In this example we wanted to know at which biaxial strain in the (001) plane the band gap of HfO2 (P4_2/nmc) reached 4.770 eV, within 0.040 eV. We answered this with rSCAN calculations in VASP. We could only run calculations at 0, +1, +2 and +3 %, so we limited the search to these settings.

Our first run was at 0 %. It gave 5.285 eV. We had started at one end of the range, and the result there was already too high. Because no setting lay further out on that side, the search could only continue in the other direction. The next run used +2 % and returned 4.860 eV. That step was in the right direction but too short, so we continued to +3 %. It gave 4.646 eV. Neither +2 % nor +3 % gave a result within the tolerance, although the target of 4.770 eV fell between them, and no setting lay between these two. The best we could do was +2 %, at 4.860 eV. Drawing a straight line between the two results, we estimated that the target would be reached at about +2.4 %.